There are 13 crystals that contain gold to choose from. The aim is a density of states near the Fermi level of 0.38 states/eV per atom, within 0.02 states/eV per atom. Candidates are calculated one after the other with r2SCAN+SOC in VASP. All structures had already been relaxed with r2SCAN. This is a different method from the one used for the values.

The following table gives one known value per candidate, the mean atomic mass.

```
candidate,structure,mean atomic mass (u)
MnCoAuGe,F-43m,95.9
AuPt,CsCl type,196.0
GaAuS2,P-3m1,82.7
AuPd,CsCl type,151.7
TiAu,P4/nmm,122.4
GaAuSe2,P-3m1,106.2
In4Au3Sn2,P-3m1,143.1
VAu,P4/nmm,124.0
TiAu,CsCl type,122.4
GaAuTe2,P-3m1,130.5
TaAu,P4/nmm,189.0
HfAu2,I4/mmm,190.8
ZrAu,P4/nmm,144.1
```

Among crystals that contain gold, a higher mean atomic mass mostly goes with a higher density of states near the Fermi level. Earlier results show this. We use it to choose the next candidate.

The first candidate is TiAu (P4/nmm). Its density of states near the Fermi level comes out at 0.50 states/eV per atom. This result is too high. A crystal with a lower mean atomic mass is tried next. That is MnCoAuGe, with a mean atomic mass of 95.9 u. It gives 0.38 states/eV per atom. This is within the tolerance of the target. This crystal is the one we were looking for.